# Which of the crystals of three elements has the target effective hole mass?

We look for a crystal with an effective hole mass of 0.22 mₑ, give or take 0.04 mₑ, among 10 crystals of three elements. The effective hole mass is computed for one candidate after another, with PBE in VASP 6.6.1. Below is the minimum direct gap of each candidate, as found in earlier calculations.

```
candidate  structure  minimum direct gap (eV)
La4Zr3O12        R-3                     3.99
Al3AsP2         Imm2                     1.60
Zn4SnS5          R3m                     1.51
BiSbTe3       Pmc2_1                     0.63
Al2PCl        Pmn2_1                     1.71
Mg3ZnTe4       P-43m                     1.80
Si6GeC5         P31m                     1.58
Zn2GeO3           C2                     2.47
Ca3PI3         Pm-3m                     1.34
Ga8As7P           Pm                     0.30
```

Among crystals of three elements, a larger minimum direct gap has mostly gone with a larger effective hole mass in earlier results. We use that to guide the choice. The search begins with Zn2GeO3. Its effective hole mass is 1.81 mₑ. Being too high, this points towards a smaller minimum direct gap. The candidate Ga8As7P, with a minimum direct gap of 0.30 eV, gives 0.05 mₑ. From a straight line through the last two results, the target lies at a minimum direct gap of about 0.51 eV. The best match left is BiSbTe3, with 0.63 eV, and it gives 0.22 mₑ. This is the crystal we were looking for, so the search stops here.